**Which pressure gives TaP (I4_1md) the Debye temperature we want?**

Calculations with PBEsol, run in VASP 6.6.1, are used here to find the pressure that brings the Debye temperature of TaP (I4_1md) to 441 K within 1 K. The search is confined to 0, 2, 4 and 8 GPa, as these are the only settings at which runs can be made.

The search opens at 0 GPa, with a result of 435 K.

A shortfall at the very edge of the range tells us where not to look. The search therefore continues on the one remaining side with 4 GPa, which returns 441 K.

Close enough: the search is complete.